# Matching a target maximum zone-centre phonon frequency without LO shift among crystals of space group R3

We search 11 crystals of space group R3 for one with a maximum zone-centre phonon frequency without LO shift of 628.4 cm⁻¹ within 10.0 cm⁻¹, calculating the maximum zone-centre phonon frequency without LO shift with PET-OMat-S in UPET for one candidate at a time. The table below lists the volume per atom of each candidate from earlier calculations.

```
candidate,volume per atom (Å³)
TiVMn2O6,11.2
ScFeBi2O6,13.5
Hf3Nb3SnSb,20.2
V2IrRuO6,10.7
YFeBi2O6,14.5
CoNi2TeO6,10.9
Fe3RuSi4,11.6
AlGa2As3,23.7
CrCuSn2O6,11.8
Fe2SnPbO6,12.6
LaFeBi2O6,15.4
```

In earlier results for crystals of space group R3, the maximum zone-centre phonon frequency without LO shift is mostly lower where the volume per atom is larger. This guides which candidate we examine next. For AlGa2As3, the first candidate, we obtain a maximum zone-centre phonon frequency without LO shift of 342.4 cm⁻¹. The value falls short of the target, and we choose LaFeBi2O6, whose volume per atom is smaller at 15.4 Å³. It gives 553.8 cm⁻¹. The last two results place the target at a volume per atom of about 12.5 Å³ on a straight line. Nearest among the remaining crystals is Fe2SnPbO6 (12.6 Å³), which gave 622.5 cm⁻¹. This crystal is the one sought, and the search ends.